Aim: the strain along [010] under uniaxial stress that brings the density of TaNbO5 (P2_1/m) to 6.137 g/cm³, within 0.005 g/cm³. Method: PBEsol in VASP 6.6.1. My calculations are restricted to the settings -3.6, -2.4, -1.2 and 0 %, so I cannot evaluate any value in between.

I start at 0 %. The result is 6.069 g/cm³. So far the value is too low. It is known that stretching a crystal usually lowers its density. I therefore choose −1.2 % as the next setting and obtain 6.097 g/cm³. Drawing a straight line through the last two runs puts the target at roughly −2.9 %. I take −2.4 %, the nearest available, and get 6.125 g/cm³. The value moved toward the target without reaching it, so I continue to −3.6 %. It gives 6.151 g/cm³. Between −3.6 % and −2.4 % there is no further setting to try, and the target of 6.137 g/cm³ falls between their results. Neither is within the tolerance. Closest: −2.4 %, giving 6.125 g/cm³. Linear estimate for the target: about −3.0 %.